Which thickness of a film with (100) faces gives NbWSi4 (C2/m) a mean nearest-neighbour distance of 2.5619 Å, within 0.0020 Å? Runs with PET-OMAD-S in UPET 0.3.1 settle it. Only 4, 8, 12 and 16 Å are available as settings for the runs.

At 8 Å, the first result is 2.5725 Å. The result is above the target, and the direction to move is not yet known. A run at 16 Å gives 2.5943 Å. The last step went the wrong way, so the next run is on the other side, at 4 Å: 2.5627 Å. That meets the target 2.5619 Å within the tolerance. Search complete after three runs.